# Selecting from crystals with the zinc-blende structure by volume per atom

The task is to find, among 11 crystals with the zinc-blende structure, a crystal whose volume per atom is 14.481 Å³, to within 0.900 Å³. Each candidate is calculated in turn with SevenNet-0 in SevenNet. The following table lists the candidates together with their mean atomic mass, which is already known.

| candidate | mean atomic mass (u) |
|---|---|
| FeN | 34.93 |
| HfN | 96.25 |
| ZnTe | 96.49 |
| MgO | 20.15 |
| GaSb | 95.74 |
| CdO | 64.20 |
| VN | 32.47 |
| AlN | 20.49 |
| TiTe | 87.73 |
| ScN | 29.48 |
| HgTe | 164.09 |

In earlier results for crystals with the zinc-blende structure, the mean atomic mass and the volume per atom have mostly risen together, so that a higher mean atomic mass usually means a larger volume per atom. We follow this pattern when choosing the next candidate. The first candidate is ZnTe, with a volume per atom of 29.566 Å³. This is too high, so a crystal with a lower mean atomic mass comes next: ScN, with 29.48 u. It gives 14.683 Å³. This matches the target within the tolerance, so this crystal is the one we were looking for.